## Matching a desired bulk modulus within a set of crystals of space group I-4m2

The question here is which of 8 crystals of space group I-4m2 has a bulk modulus of 48 GPa, within 5 GPa. The bulk modulus is calculated one candidate at a time with PBEsol in Quantum ESPRESSO.

The following table lists the formation energy of each candidate, taken from earlier calculations.

| candidate | formation energy (eV/atom) |
|---|---|
| Al2Ga2InP5 | −0.420 |
| HfBN2Cl | −1.267 |
| RbAlH4 | −0.168 |
| ScAl2N3 | −1.485 |
| LaNbGe2O8 | −2.305 |
| Zn3Te2Se | −0.463 |
| Zn3Hg2Te5 | −0.270 |
| LaYV2O8 | −3.096 |

For crystals of space group I-4m2, previous results indicate that the bulk modulus is mostly lower where the formation energy is higher. This trend is used to choose candidates.

1. The first candidate is Al2Ga2InP5, and its bulk modulus comes out as 82 GPa.
2. That is above the target, so we choose RbAlH4, whose formation energy of −0.168 eV/atom is higher. It gives 11 GPa.
3. From a linear estimate through the last two results, the target lies near a formation energy of −0.299 eV/atom. The closest remaining candidate is Zn3Hg2Te5, at −0.270 eV/atom, which gives 48 GPa.

This crystal is the one sought, and the search ends with three runs in total.